The goal is to find, among 14 crystals that contain cadmium, one with a mean nearest-neighbour distance of 2.8444 Å ± 0.0200 Å. Each candidate is calculated with mBEEF in VASP.

Known values of the mean atomic mass for the candidates:

```
candidate   structure  mean atomic mass (u)
Mg2Cd3S5        I-4m2                 54.61
CdSiAs2         I-42d                 72.58
CdHg2Se3       Cmc2_1                125.08
CdTe              R3m                120.00
CdS            P6_3mc                 72.23
CdSiSb2         I-42d                 96.00
CdWS4          I4_1/a                 70.75
CdSe         wurtzite                 95.69
Mg2Cd3Te5       I-4m2                102.38
MgCdTe2        Pmc2_1                 97.98
CdSiO3           R-3c                 37.70
CdS         rock salt                 72.23
CdTe         wurtzite                120.00
CdSiSbAs   I2_12_12_1                 84.29
```

Among crystals that contain cadmium, a higher mean atomic mass has mostly gone with a larger mean nearest-neighbour distance in earlier results. The search uses this to pick candidates.

We start with CdSiSb2. Its mean nearest-neighbour distance comes out as 2.6446 Å.

Below the target, so the search turns to a higher mean atomic mass. CdTe (R3m), at 120.00 u, yields 2.8415 Å.

This crystal matches the target of 2.8444 Å, and the search ends after two runs.